**Locating the pressure that yields a desired lattice parameter a for SiO2 (P3_121)**

At which pressure does the lattice parameter a of SiO2 (P3_121) reach 4.79 Å, within 0.02 Å? We answer this with PBE calculations in VASP. Runs can be carried out only at 0, 3, 6 and 12 GPa, with no intermediate settings.

A first calculation at 0 GPa returns 5.03 Å. 3 GPa is chosen next because the value is too high and pressure usually shortens the lattice parameters. This run gives 4.89 Å.

Linear estimation from the two latest runs gives about 5.1 GPa. The nearest available setting is 6 GPa, which returns 4.78 Å. The result is close enough to the target of 4.79 Å, so no further runs are needed.